## Strain along [001] under uniaxial stress as a handle on the mean nearest-neighbour distance of Hf2Ti3N5 (I4/mmm)

At which strain along [001] under uniaxial stress does the mean nearest-neighbour distance of Hf2Ti3N5 (I4/mmm) come to 2.153 Å, within 0.002 Å? Calculations with PBE in VASP 6.6.1 answer this. Runs can only be set up at the following settings: 0, +1.2, +2.4 and +3.6 %.

A first calculation at 0 % yields 2.117 Å. So far the result is too low, and it is known that stretching a crystal usually moves its atoms apart. The search therefore continues with +1.2 % and obtains 2.131 Å. From a linear estimate based on the last two runs, the target lies near +3.1 %. The closest setting we can use is +3.6 %, giving 2.153 Å. That is close enough to 2.153 Å to lie within the tolerance, so the search stops after three runs.

Below, each run appears in the order it was made.

```
strain (%)  mean nearest-neighbour distance (Å)
0                                         2.117
1.2                                       2.131
3.6                                       2.153
```